Which of 12 crystals of four elements has a Debye temperature of 253.1 K, within 9.0 K? The Debye temperature is calculated one candidate at a time with SevenNet-l3i5 in SevenNet. The mean atomic mass of each candidate is already known. It is listed below.

```
candidate           mean atomic mass (u)
Ga4Sb2AsP (R3m)                       79
Ta2NbAs2P (Pm)                       106
SrGa2Ge2O8 (P-3)                      38
CoNiCuPd (Pmm2)                       72
SrTiGaIr (F-43m)                      99
Al4CoNiAg2 (I4mm)                     55
Pd4Pt2Si2Ge (Amm2)                   105
MgZnCdSe3 (P3m1)                      73
GaHgSbSe (R3m)                       118
NaYSn2O6 (P4/mmm)                     45
Co3Ni7PdPt (Pmmm)                     74
Hf2NbAlN4 (I-4m2)                     67
```

For crystals of four elements, a higher mean atomic mass mostly goes with a lower Debye temperature. The choice of candidate follows this. A first calculation on CoNiCuPd gives 359.4 K. To bring the value down, a crystal with a higher mean atomic mass is chosen. This is SrTiGaIr (99 u), which gives 238.4 K. To bring the value up, a crystal with a lower mean atomic mass is chosen. This is Co3Ni7PdPt (74 u), which gives 417.2 K. The value is above the target, so we pick a higher mean atomic mass. Ga4Sb2AsP has 79 u and gives 248.4 K. This is the crystal sought. The search ends after four runs.